Y2ScInN4 (I4/mmm): which biaxial strain in the (110) plane gives a volume per atom of 12.708 Å³, to within 0.040 Å³? Calculations with PET-OMAD-S+D3(BJ) in UPET 0.3.1 should answer this. Only -2, -1, 0 and +2 % can be run, and nothing else is available.

The first calculation, at 0 %, comes out at 12.862 Å³. -1 % next, because the value is too high and stretching a crystal usually gives it more volume. Result: 12.683 Å³. This is close enough to 12.708 Å³, so the search ends here, after two runs.